The question is at which pressure the volume per atom of Bi4Te4SeS (C2/m) comes to 29.6 Å³, within 0.2 Å³. It is settled by LDA calculations run in SIESTA. We can run at 0, 2, 4, 6 and 8 GPa, nothing in between.

At 0 GPa the result is 31.0 Å³.

Pressure lowers the volume per atom. With the current value too high, that points to 4 GPa, which gives 28.8 Å³.

Drawing a straight line through the last two results puts the target near 2.5 GPa. Next run at 2 GPa, the nearest available, gives 29.7 Å³.

The search ends with this run, as the result lies within the tolerance.